Target: density of states near the Fermi level of Al3Cu3Ru4 (C2/m) at 0.797 states/eV per atom ± 0.007 states/eV per atom. Variable: biaxial strain in the (001) plane. Method PBEsol, program VASP 6.6.1. Runs are available only at -1.5, 0, +1.5 and +3 %.

Start at +1.5 %. Result: 0.815 states/eV per atom. To see which way to go from a value that is too high, run at 0 %. It gives 0.781 states/eV per atom. Search ends without a match. The target, 0.797 states/eV per atom, falls between the results for the adjacent settings 0 % and +1.5 %, and both miss the tolerance. 0 % comes closest with 0.781 states/eV per atom. A straight line between them crosses the target near +0.7 %.